### Which of the crystals that contain titanium has the wanted formation energy?

Among 14 crystals that contain titanium, one with a formation energy of -0.495 eV/atom, within 0.100 eV/atom, is wanted. The calculations are done with PBEsol in Quantum ESPRESSO, candidate by candidate. Earlier calculations give the volume per atom for every candidate, as shown in the following table.

| candidate | volume per atom (Å³) |
|---|---|
| TiIrAs (half-Heusler) | 16.9 |
| Zr2TiSiO8 (I-4m2) | 11.6 |
| TiMo3N4 (P2/m) | 9.7 |
| TiSi2O6 (C2) | 14.6 |
| KTiPBr (R3m) | 23.4 |
| BaMgTi2O6 (R3m) | 12.3 |
| HfTiGe2 (P-6m2) | 17.2 |
| HfTi (CsCl type) | 18.9 |
| TiAl2Ru3 (P-3m1) | 13.5 |
| BaSrTiSnO6 (F-43m) | 13.0 |
| TiMnO3 (R3c) | 10.5 |
| Hf2Ti3N5 (I4/mmm) | 10.3 |
| ZrTiSi4 (P-1) | 15.2 |
| Zr2TiTaSi4 (Pmm2) | 16.4 |

Among crystals that contain titanium, earlier results suggest that the formation energy is mostly higher when the volume per atom is larger. The search makes use of this trend.

We begin with TiIrAs. Its formation energy comes out as -0.819 eV/atom. Since the result is below the target, we look for a larger volume per atom. HfTiGe2, at 17.2 Å³, gives -0.464 eV/atom. With a result this close to -0.495 eV/atom, this crystal is the answer, found after two runs.